The goal here is to find the biaxial strain in the (001) plane at which AlIn2BN4 (I-4) has a volume per atom of 11.021 Å³, within 0.020 Å³. We answer this with r2SCAN, using the unnamed code. Keep in mind that the settings are fixed in advance. Only -2, -1, 0, +1 and +2 % can be used.

At 0 %, the first run gives a value of 11.153 Å³. We know that stretching a crystal usually gives it more volume. With the current value too high, this points to -2 % as the next setting, which gives 10.968 Å³.

Following a straight line through the last two points, the target should lie near -1.4 %. So the next run is at -1 %, the closest setting, and gives 11.064 Å³. No available setting meets the tolerance. The neighbouring settings -2 % and -1 % give results on either side of 11.021 Å³, and of these -1 % comes closest with 11.064 Å³. Interpolating linearly between them, the target would be reached at about -1.4 %.